**Matching a target volume per atom in Fe2PdPt (P4/mmm) by varying the biaxial strain in the (100) plane**

We want to find the biaxial strain in the (100) plane at which Fe2PdPt (P4/mmm) has a volume per atom of 13.06 Å³, allowing a tolerance of 0.02 Å³. The calculations use PBEsol in Quantum ESPRESSO 7.5. Only the settings -3, -2, -1 and 0 % were available for the runs.

The first run, at 0 %, gives 13.28 Å³. Because stretching a crystal usually gives it more volume, a result that is too high tells us which side of the range to try next. We therefore choose -2 % and obtain 13.05 Å³. This lies within the tolerance, which completes the search.